# Selecting from films with (110) faces that contain oxygen by electron affinity

The aim is to find which of 11 films with (110) faces that contain oxygen has an electron affinity of 3.096 eV, within 0.100 eV. The electron affinity is calculated for one candidate at a time with PBEsol in VASP. Geometries come from a prior relaxation with PBE. Earlier calculations provide the band gap of all candidates. They are collected in the table below.

```
candidate      crystal structure    film  band gap (eV)
GeSnO4(110)               I4_1md   9.4 Å           1.50
BiVO4(110)              I4_1/amd  10.5 Å           2.48
NbBO4(110)              I4_1/amd   8.9 Å           2.56
Mg2As2O7(110)               C2/m  15.5 Å           3.18
Cd2As2O7(110)               C2/m  11.1 Å           1.74
ZnBeO2(110)                I-42d   9.1 Å           2.60
HfSiO4(110)             I4_1/amd   4.7 Å           3.87
MgZn2O3(110)              Cmc2_1   9.7 Å           1.79
SiO2(110)                 C222_1   4.4 Å           5.34
SnSiO4(110)             I4_1/amd   9.3 Å           1.69
Pb2ClOF(110)                Cmme  10.6 Å           2.64
```

The candidates are films with (110) faces that contain oxygen. For such films with (110) faces that contain oxygen, earlier results link a larger band gap with a smaller electron affinity in most cases. The choice relies on this link.

NbBO4(110) is calculated first and gives 5.321 eV. Since the value is above the target, a crystal with a larger band gap is chosen next. This is SiO2(110) (5.34 eV), which gives 3.046 eV. This crystal meets the target, which ends the search.